We sought the biaxial strain in the (001) plane at which the mean nearest-neighbour distance of TiO2 (Fd-3m) reaches 1.8399 Å, within 0.0006 Å. The mean nearest-neighbour distance was calculated with PBE+U in SIESTA. Only -2.4, -1.2, 0, +1.2 and +2.4 % are available as settings for the runs.

Starting at 0 %, we obtain 1.8426 Å. The current result is too high. Because stretching a crystal usually moves its atoms apart, the search moved to -1.2 %, which gave 1.8396 Å. This lies within the tolerance, which ends the search after two runs. Interpolated between runs, 1.8399 Å is reached at about -1.08 %.